# Finding a suitable effective hole mass among crystals of space group I-4

Which of 11 crystals of space group I-4 has an effective hole mass of 2.3 mₑ, within 0.1 mₑ? The effective hole mass was calculated for one candidate at a time with r2SCAN in the unnamed code.

The following table lists the band gap of each candidate, taken from earlier calculations.

| candidate | band gap (eV) |
|---|---|
| GaAuSiSe4 | 1.5 |
| MgZnGe2As4 | 0.8 |
| ZnAg2GeTe4 | 0.4 |
| YV2InO8 | 2.5 |
| ZnAlGaSiAs4 | 1.6 |
| NaAuRe2O8 | 1.7 |
| Al5AsP4 | 1.9 |
| CdCuAgSiTe4 | 0.6 |
| GaInCdSe4 | 1.7 |
| Na2AlGaS4 | 3.8 |
| AlGaAu2S4 | 0.8 |

Among crystals of space group I-4, a larger band gap has in earlier results mostly gone together with a larger effective hole mass, and the search makes use of this. A first calculation on MgZnGe2As4 yields 0.1 mₑ. The next candidate is YV2InO8, selected for its larger band gap of 2.5 eV, since the previous value was too low. Its result is 2.4 mₑ. This crystal meets the target within the tolerance and is the one sought.